For GaInSe2 (R3m), the biaxial strain in the (0001) plane is to be found at which the mean nearest-neighbour distance equals 2.5697 Å within 0.0010 Å. To this end, a series of calculations is performed in GPAW with PBE+D3(BJ). Runs were possible at -1, 0, +1 and +2 % only, and the discussion below is confined to these settings.

As a starting point, the calculation at +1 % gives 2.5779 Å. At 0 %, the calculation gives 2.5696 Å. This setting was selected because the preceding value was too high and because stretching a crystal usually moves its atoms apart. With this result, the target of 2.5697 Å is met within the tolerance, and the search concludes after two runs.